### Target density for YSc2Al2N5 (R3m): search over the pressure

It is to be determined at which pressure a density of 4.73 g/cm³ ± 0.01 g/cm³ is obtained for YSc2Al2N5 (R3m). PBE calculations are run in VASP 6.6.1 for this. The runs are restricted to 0, 1.5, 3 and 6 GPa.

The search is started at 3 GPa, where 4.67 g/cm³ results.

Because pressure raises the density, a value that is too low indicates on which side the next setting should lie. The setting 6 GPa was taken and yielded 4.73 g/cm³.

Since the tolerance is satisfied, the search stops at this point, after two runs.